# On the share of Mg replaced by Ca required for a chosen electronic permittivity in MgF2 (rutile)

This search looks for the share of Mg replaced by Ca at which the electronic permittivity of MgF2 (rutile) equals 2.077, with a tolerance of 0.004. The calculations are done with PBE in VASP 6.6.1. Runs can be performed at 0, 25, 50, 75 and 100 % and at no other settings.

The first run, at 50 %, gives 2.046. The value is below the target, but the direction of change is not yet known. At 75 %, a second run gives 2.067.

The value moved toward the target without reaching it, so the search continues to 100 %. There the result is 2.076. With the target at 2.077, the result falls within the tolerance. The search therefore stops.